This search targets a band gap of 1.155 eV, within 0.007 eV, for ScGaN2 (C2/m), varying the biaxial strain in the (001) plane. All runs use PBE in VASP. Runs can be performed at 0, +1, +2 and +3 %, and at no other setting.

Starting at 0 %, the calculation returns 1.206 eV. The first run used the extreme setting at one end of the available range, and its value was already too high. Only settings on one side of it could therefore bring the value down, and the next run used +2 %, which gave 1.109 eV. The linear estimate from the last two runs is about +1.1 %. The run is made at +1 %, the nearest available setting, and gives 1.154 eV. The deviation from the target is within the tolerance. The search therefore ends.

The runs described above are given in the table below in chronological order.

```
strain (%)  band gap (eV)
0                   1.206
2                   1.109
1                   1.154
```